The task is to find the biaxial strain in the (001) plane at which GaB2As3 (Imm2) has a mean nearest-neighbour distance of 2.1574 Å. A result within 0.0006 Å counts. We use PBE in GPAW. Runs are possible at -0.5, 0, +0.5 and +1 %, and at no other setting.

The first run is at 0 %. It gives 2.1538 Å.
We are too low at the moment. Recall that stretching a crystal usually moves its atoms apart. This points us to +0.5 %, which gives 2.1572 Å.
This is within the tolerance, and the search ends. In total we made two runs.